Search over share of Te replaced by S for a target lattice parameter c of Hg4Te3Se (Pmm2)

Calculations with Stillinger-Weber in LAMMPS were used to find the share of Te replaced by S giving Hg4Te3Se (Pmm2) a lattice parameter c of 6.213 Å, within 0.020 Å. Runs were possible only at the following settings: 0, 33.3, 66.7 and 100 %.

The first run, at 66.7 %, gave 6.096 Å. The result fell short of the target, but a single run gave no direction. A second run at 100 % gave 5.915 Å. The last two runs, joined by a straight line, met the target near 45 %. The next run used 33.3 %, as near as was available, and gave 6.212 Å. This was within the tolerance, and the search ended after three runs.